Using UPET with PET-OMAD-S, runs at several settings were made to find the share of Pd replaced by Ag at which the maximum zone-centre vibration frequency of MgPdSb (half-Heusler) is 232.4 cm⁻¹, within 2.0 cm⁻¹. Only the settings 0, 25, 50, 75 and 100 % were available for the runs.

I started with a run at 100 %, which gives 194.4 cm⁻¹.

A value below the target was obtained in the first run, which used a setting at one end of the range. The search is therefore continued on the one remaining side, with 50 %. The result is 224.9 cm⁻¹.

Because the last step was in the right direction but too small, 25 % was tried next, further along, and it gives 227.3 cm⁻¹.

The last step went in the right direction but not far enough, so the next run was made further on at 0 %, which gives 233.5 cm⁻¹.

This meets the target of 232.4 cm⁻¹ within the tolerance, which brought the search to an end.

If one interpolates between the runs, the value of exactly 232.4 cm⁻¹ would lie at about 4.4 %.